### Searching crystals of space group Cm that contain gold for a target longitudinal speed of sound

The target is a longitudinal speed of sound of 5.2 km/s, within 0.1 km/s. There are 14 crystals of space group Cm that contain gold to choose from. Candidates are calculated one by one, using PET-OMat-S in UPET.

The mean atomic mass is already available for all candidates. The table gives it.

```
candidate    mean atomic mass (u)
In2AuSb3                   131.98
Au3SiSn3                   139.30
Al5Cu4Au                    58.61
AlGa3Au2P6                  67.99
AlIn4AuAs5P                 90.73
In4AuSb5                   126.50
Ni3Au2Sn2                  115.35
AlInAuAs3                   93.92
Zn4Al5Au                    59.34
Au4As5P                    119.35
In4NiAg6Au                 113.51
Al5Co4Au                    56.76
Au4AsP5                    101.77
CuAu2Sn3                   135.60
```

Earlier results cover crystals of space group Cm that contain gold. In them, the longitudinal speed of sound is mostly lower where the mean atomic mass is higher. This helps decide which candidate to try.

Start with Zn4Al5Au. The calculation gives 4.0 km/s.

Too low. The next candidate needs a lower mean atomic mass. That is Al5Co4Au, at 56.76 u. Its result is 5.6 km/s.

The result is above the target. A crystal with a higher mean atomic mass is needed. Al5Cu4Au has a mean atomic mass of 58.61 u, and it gives 5.2 km/s.

That is close enough to 5.2 km/s. So this crystal is the answer. It took three runs.